**How the strain along [11-20] under uniaxial stress can bring SiC (R3m) to a wanted transverse strain**

The aim of this part is to find the strain along [11-20] under uniaxial stress at which the transverse strain of SiC (R3m) reaches -0.203 %, to within 0.040 %, using PET-OMat-S calculations in UPET. Only the settings -3, -1.5, +1.5 and +3 % were available for the runs.

At +3 %, the first calculation gives -0.437 %.

It is known that a crystal that is stretched in one direction usually shrinks across it. As the current value was too low, this pointed towards +1.5 %, and that run returned -0.217 %. That is within the tolerance, so this run concluded the search.